Screening crystals that contain antimony by maximum zone-centre phonon frequency without LO shift

There are 13 crystals that contain antimony to choose from, and the one wanted has a maximum zone-centre phonon frequency without LO shift of 178.23 cm⁻¹, to within 20.00 cm⁻¹. Its maximum zone-centre phonon frequency without LO shift is found by calculations with PET-OMat-S in UPET, done for one candidate after another. Earlier calculations give the mean nearest-neighbour distance for every candidate, as shown in the following table.

```
candidate          mean nearest-neighbour distance (Å)
HgSbS2 (R-3m)                                    2.835
LiHgSnSb2 (P-4m2)                                2.957
Ge2BiSbTe5 (Cm)                                  2.845
Al3Sb2As (P3m1)                                  2.596
TaSbO5 (I4mm)                                    1.914
Ca4NbSbS8 (C2/m)                                 2.579
AlGa2BSb4 (R3m)                                  2.538
Al2Ga3Sb3N2 (Cm)                                 2.193
Al2In5Sb2P5 (R3m)                                2.534
Al4BSb2As3 (R3m)                                 2.432
ScSbTe2Se (Imm2)                                 2.895
Ti2AlNi2Sb (R3m)                                 2.463
AlIn2Sb2P (I-4m2)                                2.664
```

For crystals that contain antimony, previous calculations suggest that a larger mean nearest-neighbour distance usually goes together with a smaller value of the maximum zone-centre phonon frequency without LO shift. The search made use of this trend. For the first candidate, Ti2AlNi2Sb, the calculated maximum zone-centre phonon frequency without LO shift is 317.29 cm⁻¹. This is too high, so the next candidate has a larger mean nearest-neighbour distance: AlIn2Sb2P, with 2.664 Å. It gives 312.84 cm⁻¹. The result lies above the target, so HgSbS2 is tried next, as its mean nearest-neighbour distance is larger (2.835 Å). It gives 196.11 cm⁻¹. This is within the tolerance of the target, so this crystal is the one that was looked for.